At which share of Si replaced by Ti does the mean nearest-neighbour distance of HfSiC2 (P3m1) reach 1.9365 Å? We allow a tolerance of 0.0100 Å and find the answer with LDA calculations in GPAW 26.7.0. The settings available to us are limited to 0, 33.3, 66.7 and 100 %, so the search has to stay within these values.

To start, we run the calculation at 66.7 %. It gives 2.0336 Å. The result is higher than we want, but one run cannot tell us the direction to take. We therefore make a second run at 100 %, which gives 2.1278 Å. A linear estimate from the last two runs puts the target at about 32 %. The nearest setting we can use is 33.3 %, which gives 1.9617 Å. That step helped, but the target is still ahead. We continue in the same direction to 0 %, which gives 1.9336 Å. This is within the tolerance, so we stop. In total the search needed four runs. If we want exactly 1.9365 Å, interpolating between the runs gives a setting of about 3.4 %.